# Ba2ZrRuO6 (P4/mmm) and the pressure needed for a target change in volume per atom

At which pressure does the change in volume per atom of Ba2ZrRuO6 (P4/mmm) reach -2.2 %, within 0.2 %? Calculations with r2SCAN in VASP answer this. Only the settings 1.5, 3, 4.5 and 6 GPa are available for calculation.

A first calculation at 3 GPa yields -1.7 %. We are above the target but cannot yet tell which way to move, so the next run uses 6 GPa and returns -3.2 %. A linear estimate from the last two results points to about 4.0 GPa. We run the closest setting, 4.5 GPa, and get -2.5 %. The search ends without a match. Settings 3 GPa and 4.5 GPa sit next to each other and their results enclose the target of -2.2 %, but each falls outside the tolerance. The best available is 4.5 GPa, giving -2.5 %. Interpolating linearly between the two puts the target at roughly 3.9 GPa.

Every run mentioned so far appears in the table below, listed in the order it took place.

| pressure (GPa) | change in volume (%) |
|---|---|
| 3 | -1.7 |
| 6 | -3.2 |
| 4.5 | -2.5 |